### Biaxial strain in the (001) plane as a handle on the minimum direct gap of Si3Ge3N8 (Pm)

We look for the biaxial strain in the (001) plane that gives Si3Ge3N8 (Pm) a minimum direct gap of 4.883 eV, within 0.010 eV, using HSE06@PBE calculations in GPAW. Structures were not relaxed with the method used here but earlier, with r2SCAN. Keep in mind that calculations are possible at -1.6, -0.8, 0, +0.8 and +1.6 % only.

The search begins at 0 %, which gives 4.961 eV.

The value is too high. One run alone does not tell the direction, so we try −1.6 % next and get 5.069 eV.

A straight line through the last two runs reaches the target at about +1.16 %. The nearest available setting is +0.8 %, which gives 4.881 eV.

That is close enough to 4.883 eV to lie within the tolerance, so the search stops after three runs.